### Finding the pressure that gives ScNiSb (half-Heusler) the wanted minimum direct gap

We want to know at what pressure the minimum direct gap of ScNiSb (half-Heusler) comes to 1.736 eV, give or take 0.010 eV. To find out, we run HSE06 in VASP 6.6.1. We did not relax the structures with the same method. They had already been relaxed with PBEsol. You can pick from 0, 2.5, 5, 7.5 and 10 GPa, and no other settings are possible for the runs.

We start at 0 GPa and get 1.661 eV. The first run, at the outermost setting, gave a value that is too low. With that, the search can only move in one direction. Next comes 5 GPa, with a result of 1.702 eV. From the last two runs, a linear estimate puts the target at roughly 9.1 GPa. We run at 10 GPa, as close as we can get, and obtain 1.902 eV. The target lies between the results at 5 GPa and 10 GPa, so we try 7.5 GPa, which lies in between. It gives 1.740 eV. We stop at 7.5 GPa, where the value of 1.740 eV meets the target. In total we made four runs. Between the runs, an interpolation puts exactly 1.736 eV at roughly 7.24 GPa.